**Strain along [1-100] under uniaxial stress needed for a chosen density in MnFe2Ni9 (P-3m1)**

Target: a density of 8.488 g/cm³ for MnFe2Ni9 (P-3m1), within 0.004 g/cm³. Setting: strain along [1-100] under uniaxial stress. Method: MEAM in LAMMPS. Runs can be done only at -0.75, 0, +0.75 and +1.5 %, and at no other settings.

We start at 0 %, which gives 8.539 g/cm³.

+0.75 % comes next, because the value is too high and stretching a crystal usually lowers its density. This run gives 8.512 g/cm³.

The last two runs, joined by a straight line, suggest about +1.42 %. At +1.5 %, the nearest setting on offer, the result is 8.485 g/cm³.

This is close enough to 8.488 g/cm³, and the search ends.